# Adjusting the density of MoS2 (P6_3/mmc) by varying the pressure

To determine the pressure at which MoS2 (P6_3/mmc) attains a density of 5.74 g/cm³, within 0.02 g/cm³, a series of PBEsol calculations was carried out in the unnamed code. Only the settings 0, 0.3, 0.7, 1.5, 3 and 5 GPa can be examined, as the runs are restricted to these values.

At 0 GPa, the initial run yields 5.42 g/cm³. Because pressure raises the density, a result that is too low points to the side of the range where 1.5 GPa lies, and the run at that setting gave 5.53 g/cm³. A linear estimate based on the two most recent runs places the target near 4.36 GPa, so the next calculation is made at 5 GPa, the closest available setting. It yields 5.74 g/cm³. This lies within the tolerance, and the search ended there.

In the table below, the runs described above appear in the sequence in which they were performed.

```
pressure (GPa),density (g/cm³)
0,5.42
1.5,5.53
5,5.74
```